We search for the pressure that gives ZrTiSe4 (P-4m2) a density of 5.42 g/cm³ within 0.01 g/cm³. The density is calculated with PET-MAD-S 1.6 in UPET. Only the settings 0, 1.5, 3 and 4.5 GPa are available for calculation.

At 3 GPa, the first run yields 5.62 g/cm³. The last result was too high. The relevant physical fact is that pressure raises the density. Accordingly, 0 GPa was chosen next. This run gave 5.42 g/cm³. This result matches the target of 5.42 g/cm³ within the tolerance. The search ends here, after two runs.